The aim was to find the strain along [001] under uniaxial stress for which BaSrZr2O6 (Imm2) has a band gap of 3.478 eV, to a tolerance of 0.004 eV. Calculations were carried out with PBE in VASP. Runs are available at -1.2, 0, +1.2 and +2.4 % and at no other settings.

The first run was performed at 0 % and gave 3.468 eV. The result lies below the target. To establish the trend, a second point was calculated at -1.2 %, giving 3.479 eV. The result is within the tolerance, and no further runs were needed. In total the search took two runs. An interpolation between the runs indicates that 3.478 eV itself would be obtained at roughly -1.09 %.